### Dependence of the minimum direct gap of GaAlN2 (P3m1) on the strain along [1-100] under uniaxial stress

I looked for the strain along [1-100] under uniaxial stress at which the minimum direct gap of GaAlN2 (P3m1) reaches 4.19 eV, within 0.01 eV, by calculating it with HSE06@PBE in GPAW. I took the geometries from a prior relaxation with PBEsol. Only 0, +0.5, +1 and +1.5 % can be used as settings.

A first run at +1 % results in 4.15 eV. The result falls short of the target, but from one run I cannot tell whether to increase or decrease the setting. A second run at +0.5 % gives 4.19 eV. The value is within the tolerance, so the search was complete after two runs.